Here the goal is a volume per atom of 22.54 Å³ for GaAlAs2 (Cm), to within 0.05 Å³, by adjusting the biaxial strain in the (100) plane. I did the calculations with GFN1-xTB in tblite 0.8.0. My runs are limited to -1.6, -0.8, 0, +0.8 and +1.6 %, with nothing in between.

At 0 % the first calculation gives 22.80 Å³.

The result so far is too high, and stretching a crystal usually gives it more volume. That points to −1.6 %, and the run there gave 22.26 Å³.

Fitting a straight line to the last two points puts the target near −0.77 %, so I ran the closest available setting, −0.8 %, and got 22.53 Å³.

Since this is within the tolerance, I ended the search here.